The aim is to find the pressure at which the minimum optical phonon frequency of CaF2 (fluorite) reaches 281.5 cm⁻¹, within 3.0 cm⁻¹. Calculations with PBEsol in GPAW 26.7.0 are used to answer this. Runs can be performed at 0, 2, 4 and 8 GPa, and at no settings in between.

The first run, at 2 GPa, gives 268.1 cm⁻¹. As the result is too low and the direction of change is not yet known, we try 4 GPa next and obtain 282.2 cm⁻¹. The result lies within the tolerance, and the search is complete after two runs. Interpolation between the calculated runs gives about 3.90 GPa as the setting for exactly 281.5 cm⁻¹.